# ZnSiN2 (R3m): finding the right pressure for a target mean nearest-neighbour distance

This search looks for the pressure that brings the mean nearest-neighbour distance of ZnSiN2 (R3m) to 1.773 Å (tolerance 0.002 Å). Calculations use CHGNet 0.3.0+D3(BJ) in the chgnet package. The available settings are limited to 0, 5, 10 and 15 GPa, and the answer must be sought among these.

First run at 0 GPa: 1.786 Å. 10 GPa is the next setting to try, since the current value is too high and pressure usually brings the atoms closer together. It comes out at 1.766 Å. Going by a linear estimate, about 6.5 GPa. The nearest setting is 5 GPa, giving 1.778 Å. So the available settings skip over the target: 5 GPa and 10 GPa are adjacent, their results straddle 1.773 Å, and both are outside the tolerance. Closest is 5 GPa at 1.778 Å. Linear interpolation between them suggests about 7.1 GPa.